Picking one of the films with (11-20) faces that contain cobalt by its maximum atomic spin moment

Among 12 films with (11-20) faces that contain cobalt, find one with a maximum atomic spin moment of 1.10 μB (tolerance 0.08 μB). Calculations: PBEsol in VASP, one candidate per run.

The density of states near the Fermi level of every candidate is already known from previous calculations:

| candidate | crystal structure | film | DOS within 0.2 eV of the Fermi level (states/eV per atom) |
|---|---|---|---|
| Al3Co(11-20) | R-3m | 8.4 Å | 0.71 |
| FeCo2Ni4(11-20) | R-3m | 3.7 Å | 1.39 |
| Co3Ru4(11-20) | R-3m | 6.5 Å | 1.37 |
| CoAg2Sn2(11-20) | P-6m2 | 4.4 Å | 0.92 |
| Ti4AlCoN2(11-20) | P-6m2 | 5.9 Å | 0.71 |
| AlCo(11-20) | R-3m | 9.4 Å | 0.98 |
| Co3Ag2Pd(11-20) | – | 8 Å, Pd at the surface | 1.12 |
| FeCo3Ni3Pd2(11-20) | – | 8 Å, Fe at the surface | 1.18 |
| Co6Cu(11-20) | R-3m | 3.7 Å | 1.29 |
| CoRu(11-20) | R-3m | 6.4 Å | 1.44 |
| CoNiPt2Si2(11-20) | R3m | 7.7 Å | 0.63 |
| CoCu(11-20) | R-3m | 7.4 Å | 1.08 |

Earlier results for films with (11-20) faces that contain cobalt show that a higher density of states near the Fermi level mostly goes with a larger maximum atomic spin moment, which guides the choice here.

I started with Ti4AlCoN2(11-20). Its maximum atomic spin moment comes out as 0.71 μB. As the value fell short of the target, CoAg2Sn2(11-20), whose density of states near the Fermi level is higher at 0.92 states/eV per atom, was calculated next and gave 0.94 μB. By a linear estimate the target needs a density of states near the Fermi level of about 1.07 states/eV per atom. I ran CoCu(11-20) (1.08 states/eV per atom), the nearest remaining, and got 1.78 μB. A straight line through the last two results puts the target at a density of states near the Fermi level of about 0.95 states/eV per atom. Closest among those left is AlCo(11-20) (0.98 states/eV per atom), which gives 1.05 μB. That is the one, so no further candidates need to be checked.